**Reaching a target width of the top valence band in ZnSe (zinc blende) by adjusting the isotropic strain**

For ZnSe (zinc blende), the aim is a width of the top valence band of 2.44 eV, within 0.02 eV. The isotropic strain is varied, and each setting is calculated with PBE in the unnamed code. The accessible settings are limited to -3, -2.5, -2, -1.5, -1, -0.5, 0, +0.5, +1, +1.5, +2, +2.5 and +3 %.

The first setting tried is 0 %. It gives 2.50 eV. The result lies above the target. A single run gives no direction, so the next run is at −0.5 %. This yields 2.57 eV. A linear estimate from the last two results points to about +0.43 %. The closest setting that can be used is +0.5 %. It yields 2.44 eV. This result is within the tolerance. No further run is needed.